Calculations with PBEsol, run in VASP 6.6.1, can tell us at which biaxial strain in the (001) plane the volume per atom of Ta2Nb2V2C5N (Pm) comes to 11.038 Å³, within a tolerance of 0.010 Å³. It helps to keep in mind that the calculations cover just -2, -1, 0, +1 and +2 %, and nothing beyond these settings.

Starting at 0 %, the calculation returns 10.885 Å³. It is known that stretching a crystal usually gives it more volume. Because the result obtained so far is too low, the next run uses +1 %, and it yields 10.955 Å³.

The last two points, joined by a straight line, suggest about +2.2 %. So the next run is at +2 %, the nearest setting, with a result of 11.035 Å³. With this, the target of 11.038 Å³ is met within the tolerance, and no further runs are needed.